**Locating a target minimum optical phonon frequency within crystals of space group P-4m2**

Among 9 crystals of space group P-4m2, a crystal with a minimum optical phonon frequency of 62.38 cm⁻¹ (tolerance 3.00 cm⁻¹) is sought. Each candidate is calculated separately with SevenNet-l3i5 in SevenNet 0.13.0.

The candidates and their bulk modulus, as obtained in earlier calculations:

| candidate | bulk modulus (GPa) |
|---|---|
| VCo2MoSi2 | 192.1 |
| CoNi3PdPt3 | 246.9 |
| AlGaIn2Sb4 | 35.7 |
| TiAlAs2 | 68.7 |
| GeSn2C | 71.7 |
| CdCuO2 | 82.2 |
| Mg3Ni8Pd | 140.1 |
| NbCo3Cu3Os | 189.4 |
| FeCoNi3Pd3 | 128.4 |

Selection rule, valid for crystals of space group P-4m2: a higher bulk modulus mostly indicates a higher minimum optical phonon frequency, according to earlier results.

For Mg3Ni8Pd, the first crystal calculated, the minimum optical phonon frequency comes out as 79.80 cm⁻¹. Above target. Selecting a lower bulk modulus: CdCuO2, bulk modulus 82.2 GPa, result 128.21 cm⁻¹. The value for CdCuO2 deviates from the trend expected from its bulk modulus. Factors other than bulk modulus evidently contribute. The search goes on. To lower the result, AlGaIn2Sb4 is chosen, whose bulk modulus is lower (35.7 GPa). Its value is 34.35 cm⁻¹. Assuming a linear relation between the last two points gives 49.6 GPa. The remaining candidate closest to this in bulk modulus is TiAlAs2 (68.7 GPa). Its value is 61.49 cm⁻¹. This is the crystal that was looked for. No further candidates are examined.